At what pressure does the volume per atom of LuYAl2O6 (I-42m) reach 9.553 Å³, to within 0.040 Å³? We answer this with calculations using PBE in the unnamed plane-wave code. It should be borne in mind that the computations are limited to 0, 5, 10, 15 and 20 GPa.

The opening run is made at 0 GPa, and it returns 10.206 Å³. As the current value is too high and pressure lowers the volume per atom, the search moves to 10 GPa. This gives 9.739 Å³. The straight line through the last pair of points crosses the target at about 14.0 GPa, so the next run is at 15 GPa, the nearest setting. It yields 9.543 Å³. This meets the target of 9.553 Å³ within the tolerance, and the search ends after three runs.